The lattice parameter b of Ca3AsN (Pnma) depends on the share of As replaced by P. We look for the setting that gives 9.4452 Å, within 0.0060 Å. Each run uses PBEsol in Quantum ESPRESSO 7.5. We can run the calculation only at 0, 25, 50, 75 and 100 %.

We start at 100 %. The result is 9.3293 Å.

With the first run placed at the extreme end of the range and its result too low, the search could only move in one direction. 75 % was therefore tried next, giving 9.3633 Å.

A straight line through the last two runs reaches the target at about 15 %. The nearest available setting is 25 %. It gives 9.4195 Å.

The linear estimate from the last two runs is about 2 %. The nearest setting we can use is 0 %. The result is 9.4430 Å.

We are within the tolerance now, and the search stops after four runs.